In this example we search among 11 crystals that contain aluminium. The goal is a formation energy of -1.083 eV/atom, within 0.100 eV/atom. We run MACE-MPA-0 calculations in MACE 0.3.16, one candidate after another.

For each candidate, the volume per atom has been calculated before. These values are collected below.

| candidate | structure | volume per atom (Å³) |
|---|---|---|
| AlW3 | R-3m | 15.7 |
| Ga3AlN4 | Cm | 11.4 |
| Al8CoNi4Pt | P2/m | 13.6 |
| ScTi4AlN2 | P-6m2 | 14.2 |
| Al2Ru | I4/mmm | 13.8 |
| YAl2InO6 | P-3m1 | 11.7 |
| AlInSbN | P-4m2 | 20.7 |
| BeAl | CsCl type | 12.3 |
| ScAl6GaN8 | F-43m | 11.3 |
| La3ScAl4O12 | Im-3m | 10.7 |
| Sc2AlBiO6 | R-3 | 12.6 |

Earlier work on crystals that contain aluminium gives us a hint. If the volume per atom is larger, the formation energy is mostly higher as well. We follow this hint when choosing.

The first candidate is YAl2InO6. Its formation energy comes out as -2.885 eV/atom. This falls short of the target. Next we look for a larger volume per atom. We take AlW3, whose volume per atom is 15.7 Å³. It yields 0.073 eV/atom. A straight line through the last two results puts the target at a volume per atom of about 14.1 Å³. Of the remaining candidates, ScTi4AlN2 comes nearest (14.2 Å³), and it gives -1.047 eV/atom. This crystal is the one we wanted. The search ends after three runs.